### GeC (wurtzite): search over pressure for a target density

Using PET-OMAD-S in UPET 0.3.1, I vary the pressure until the density of GeC (wurtzite) is 5.959 g/cm³ to within 0.007 g/cm³. My runs have to be done at one of 0, 1.5, 3 and 4.5 GPa.

I started at 3 GPa and got 6.007 g/cm³. Result is too high. From physics, pressure raises the density. Next I ran 0 GPa, and it gave 5.908 g/cm³. Drawing a straight line through the last two points puts the target near 1.5 GPa. At 1.5 GPa, the nearest available, the result is 5.958 g/cm³. That matches 5.959 g/cm³ within tolerance. Done.